**A crystal with a given elastic constant C33 among crystals of three elements**

Among 9 crystals of three elements, one with an elastic constant C33 of 203.3 GPa (tolerance 10.0 GPa) is sought. Each candidate is calculated in turn with SevenNet-0+D3(BJ) in SevenNet. The table lists the volume per atom of every candidate, as known from earlier calculations.

| candidate | volume per atom (Å³) |
|---|---|
| AlGa4N5 (R3m) | 11.289 |
| Sb2Te2S (R3m) | 28.852 |
| LiBS2 (I-42d) | 14.593 |
| ScNbAs2 (P-6m2) | 18.574 |
| Mg4TeSe3 (P3m1) | 27.512 |
| Al3InO6 (R3) | 9.519 |
| Bi3SbSe6 (R3m) | 27.813 |
| HfCdO3 (R3c) | 12.869 |
| TiSiO4 (I4_1md) | 9.131 |

For crystals of three elements, earlier results link a larger volume per atom mostly to a lower elastic constant C33. The next candidate is picked accordingly. ScNbAs2 comes first and yields 157.4 GPa. Too low. Next is LiBS2, whose volume per atom is smaller (14.593 Å³). Result: 58.6 GPa. The result for LiBS2 moved away from the target, against the rule of thumb, so volume per atom is not all that counts. The search continues. Since the result falls short of the target, I choose TiSiO4, with a smaller volume per atom of 9.131 Å³. It yields 580.8 GPa. By a straight line through the last two results, the target lies at a volume per atom of about 13.079 Å³, so HfCdO3 (12.869 Å³) is next: 207.2 GPa. The result meets 203.3 GPa within the tolerance, and this crystal is the one looked for.